At which strain along [110] under uniaxial stress does the transverse strain of NaCl (rock salt) reach -0.20 %, within 0.04 %? We answer this with PET-OMat-S calculations in UPET 0.3.1. The setting can take the values -1.6, -0.8, +0.8 and +1.6 %, and runs at intermediate settings are not possible.

The first run, at +1.6 %, gives -0.38 %. The value so far is too low. Since a crystal that is stretched in one direction usually shrinks across it, the next run moves to +0.8 %. It gives -0.19 %.

With this, the target is met and the search is complete. An interpolation between the runs puts the exact value of -0.20 % at about +0.842 %.